Search over pressure for the minimum optical phonon frequency of ScAl3 (Cu3Au type)

ScAl3 (Cu3Au type), minimum optical phonon frequency. Want 254.8 cm⁻¹, within 2.0 cm⁻¹. Will scan pressure. LDA calculations in CP2K 2026.2. The available settings are 0, 2.5, 5 and 10 GPa. Nothing in between can be run.

Started at 10 GPa. Result: 281.0 cm⁻¹. Too high at the first run, which sat at the edge of the settings. So we can only go one way. The next run uses 5 GPa. Result: 263.5 cm⁻¹.

By a straight line through the last two points, the target lies at about 2.5 GPa. The run at 2.5 GPa, the closest setting available, gives 253.6 cm⁻¹. Close enough to 254.8 cm⁻¹. Search done after three runs.